A search of crystals that contain cadmium for a prescribed minimum direct gap

The question is which of 13 crystals that contain cadmium has a minimum direct gap of 2.290 eV, within 0.200 eV. The minimum direct gap is calculated for one candidate at a time with HSE06@PBE in GPAW. The crystal structures had previously been relaxed with PBE. For all candidates the mean atomic mass is available in advance. It is listed below.

```
candidate   structure  mean atomic mass (u)
Cd2TeSe         P-4m2                   108
CdF2         fluorite                    50
BeCd2HgS4          Pm                    70
Mg2ZnCdSe4         Pm                    68
Cd4Te3Se           Cm                   114
Mg3Cd5Te8        Amm2                   103
Cd2As3I          C2/c                    96
CdHg5S6            C2                   109
BeCdTeSe         P3m1                    82
Zn3CdF8         Pm-3m                    38
MgZn2CdTe4       Pmm2                    97
ZnAl4CdO8       F-43m                    30
MgCd2MoO6        I4/m                    44
```

The selection relies on a trend found earlier for crystals that contain cadmium: a higher mean atomic mass mostly accompanies a smaller minimum direct gap.

The search begins with BeCd2HgS4. Its minimum direct gap is 1.884 eV.

Too low a result calls for a lower mean atomic mass. The candidate Mg2ZnCdSe4, at 68 u, gives 2.378 eV.

The target is met by Mg2ZnCdSe4, whose result is 2.378 eV. In all, two runs were required.